Question: which of 9 crystals that contain gallium has a band gap of 0.662 eV, within 0.060 eV? The band gap is calculated with PBE in GPAW 26.7.0, one candidate at a time. Lattice parameters and atomic positions come from an earlier relaxation with PBEsol. Each candidate is listed with its mean atomic mass, which is already known.

| candidate | structure | mean atomic mass (u) |
|---|---|---|
| Ga3Sb2As | I-4m2 | 87.9 |
| GaInP2 | Pmn2_1 | 61.6 |
| Al3GaInBP6 | Cm | 38.5 |
| Y2GaN3 | P3m1 | 48.3 |
| Ga3Co | P4_2/mnm | 67.0 |
| TiGa | P4/mmm | 58.8 |
| LiGa3Hg3Bi | P4mm | 128.4 |
| Sc3GaIn2N6 | C2/m | 43.2 |
| AlGa2AsP2 | Cm | 50.5 |

Trend for crystals that contain gallium from earlier results: higher mean atomic mass, mostly smaller band gap. The search follows this trend.

First, Sc3GaIn2N6 is calculated, giving 1.801 eV.

The value is above the target. The next candidate, Ga3Co, has a higher mean atomic mass (67.0 u) and gives 0.000 eV.

By a linear estimate, the target corresponds to a mean atomic mass of roughly 58.3 u. Of those left, TiGa, at 58.8 u, is the closest and yields 0.000 eV.

The value is below the target. The next candidate, Y2GaN3, has a lower mean atomic mass (48.3 u) and gives 0.621 eV.

With a deviation from 0.662 eV inside the tolerance, this crystal is the one sought.